### Picking a crystal from crystals that contain tin by its transverse speed of sound

The task is to find, among 10 crystals that contain tin, one whose transverse speed of sound is 1.9 km/s, within 0.1 km/s. Candidates are calculated one after another with MACE-MPA-0 in MACE 0.3.16. The mean atomic mass of each candidate is already known and listed below:

| candidate | mean atomic mass (u) |
|---|---|
| Hf2GeSnO8 (Cmmm) | 56.36 |
| Si3Ge2SnC2 (Cm) | 46.53 |
| Ru4Si3Sn (R3) | 75.91 |
| Cd2SiSnN4 (Pc) | 53.46 |
| Cd4SiGeSn2O12 (R-3) | 48.99 |
| MgSnSe2 (P4/mmm) | 75.24 |
| CuPdSn2 (P-3m1) | 101.85 |
| Ni2Pd4GeSn2 (Pm) | 94.79 |
| ZrSi4Sn3S2O14 (Pm) | 35.33 |
| AgSn3 (P-6m2) | 116.00 |

We choose candidates with one rule in mind: in earlier results for crystals that contain tin, those with a higher mean atomic mass mostly had a lower transverse speed of sound.

1. Candidate one: CuPdSn2. Result: 1.6 km/s.
2. The result is below the target, which points to a crystal with a lower mean atomic mass. For Ni2Pd4GeSn2, with a mean atomic mass of 94.79 u, the value obtained is 1.7 km/s.
3. Drawing a straight line through the two latest results gives a mean atomic mass of about 80.67 u. We take Ru4Si3Sn, at 75.91 u the closest of those left, and get 3.2 km/s.

The search ends here without a match. Going by the results so far and the rule that guided the search, the crystal we want should have a mean atomic mass between 75.91 u and 94.79 u, but none of the untried candidates falls in that range. The closest result came from Ni2Pd4GeSn2, at 1.7 km/s.